We look for a crystal among 10 crystals that contain sulfur with a mean nearest-neighbour distance of 2.3614 Å, to within 0.0200 Å. Each run covers one candidate, with BEEF-vdW in VASP.

For guidance, the table gives the mean atomic mass of every candidate, already known.

| candidate | structure | mean atomic mass (u) |
|---|---|---|
| PbSeS | Ima2 | 106.08 |
| Cu2ZnSnS4 | I-4 | 54.93 |
| Ti3NiS6 | R-3 | 39.47 |
| PtS | rock salt | 113.57 |
| BeS | P4_2/mnm | 20.54 |
| ZnAg2SnSe3S | Cm | 83.60 |
| BS | wurtzite | 21.44 |
| MgCd5S6 | Cm | 64.89 |
| Pt2SeS | P4/mmm | 125.30 |
| Cu2HgSiTeSeS2 | Cm | 78.31 |

In earlier results for crystals that contain sulfur, the mean nearest-neighbour distance is mostly larger where the mean atomic mass is higher. This is used to pick candidates.

PbSeS comes first and gives 2.5445 Å. This is too high, so next is a crystal with a lower mean atomic mass: ZnAg2SnSe3S, with 83.60 u. It gives 2.5045 Å. Since the value is too high, we pick Cu2ZnSnS4, whose mean atomic mass is lower at 54.93 u. The result is 2.3649 Å. With the target, 2.3614 Å, met, this is the crystal sought. The search ends after three runs.